Among 11 crystals of space group R3m, we looked for one with a volume per atom of 11.964 Å³, within 0.600 Å³. The volume per atom was calculated with SevenNet-l3i5+D3(BJ) in SevenNet 0.13.0, candidate by candidate.

The mean atomic mass did not need calculating. It was known for all candidates, as follows.

```
candidate    mean atomic mass (u)
Si4SnC5                      29.1
Zn3CdHgS5                    66.9
BaSr2Nb2O8                   48.2
WSeS                         98.3
Zn4CdSe5                     76.9
Zn4Cd3Se3S4                  68.9
BiSb3Se6                    104.8
ScGaO3                       32.5
Zn4CdS5                      53.4
Zn4CdTe5                    101.2
SrZrO3                       45.4
```

Earlier results for crystals of space group R3m showed a pattern. Those with a higher mean atomic mass mostly had a larger volume per atom. This guided the choice. The search began with Zn4CdS5, which gave 20.558 Å³. This was too high. We picked Si4SnC5, with a lower mean atomic mass of 29.1 u. The result was 11.380 Å³. This was the one. It met the target of 11.964 Å³, and the search ended after two runs.